At which pressure does MoSe2 (P6_3/mmc) have a mean nearest-neighbour distance of 2.5073 Å, within 0.0007 Å? We answer this question with LDA calculations in CP2K 2026.2. Our runs are limited to the settings 0, 1, 2 and 4 GPa.

The search starts at 2 GPa, where the result is 2.5039 Å. So far the result is too low. We know that pressure usually brings the atoms closer together. This points to 1 GPa, which yields 2.5073 Å. Since the value is within the tolerance, the search ends.